This search covers 14 crystals of space group R-3m. The target is a mean nearest-neighbour distance of 2.7809 Å, within 0.0200 Å, calculated with PBEsol in VASP for one candidate at a time.

Known values of the mean atomic mass for the candidates are as follows.

```
candidate   mean atomic mass (u)
SrPbF4                     61.80
AuBiS2                    117.52
SrPb3Se2S2                116.41
Hf8BN3O4                   96.55
Mn2GaCo4Si                 55.43
Al3Ni2                     39.67
CeTiS2                     63.03
LaMg2Pt9                  161.94
Ni2Cu3                     61.60
CdPbS2                     95.93
ScHfC2                     61.87
NiGe                       65.66
CaGe2                      61.78
Ga3AlN4                    36.52
```

Earlier results for crystals of space group R-3m show that those with a higher mean atomic mass mostly have a larger mean nearest-neighbour distance. This guides the choice of candidates. For the first candidate, Mn2GaCo4Si, the mean nearest-neighbour distance is found to be 2.3842 Å. The result falls short of the target, so the search turns to a higher mean atomic mass. With SrPb3Se2S2, whose mean atomic mass is 116.41 u, the value is 3.0059 Å. By a linear estimate from the last two results, the target corresponds to a mean atomic mass of about 94.34 u. The nearest remaining candidate is CdPbS2, at 95.93 u. It gives 2.7795 Å. The crystal therefore meets the requirement, and the search stops after three runs.